Which of 10 crystals of four elements has a band gap of 0.74 eV, within 0.10 eV? Candidates are calculated one after another with LDA in GPAW. Structural relaxation preceded these calculations and was done with PBE.

The table lists the candidates with their known mean atomic masses.

```
candidate,structure,mean atomic mass (u)
Li2TiMoO6,Pmm2,25
Ca2SiCO6,R32,22
GaIn2Sb2As,Cm,103
TiNbWN3,Imm2,61
ZnCd2Se2S,I-4m2,80
Al2GaBN4,Cm,24
YSc3Al2N6,Cm,30
Al2CoCuRu2,Cmmm,63
Al2Cu2TeSe3,C2,68
HfTiPb2O6,Amm2,74
```

In earlier results for crystals of four elements, crystals whose mean atomic mass is higher mostly had a smaller band gap. The search follows this rule within the family.

A first calculation, for GaIn2Sb2As, yields 0.00 eV. Since the result falls short of the target, ZnCd2Se2S follows, its mean atomic mass being lower at 80 u. The result is 0.50 eV. On a straight line through the previous two results, the target falls at a mean atomic mass of about 69 u. Next is Al2Cu2TeSe3 (68 u), giving 0.67 eV. With this result, the crystal sought has been found, and the search stops after three runs.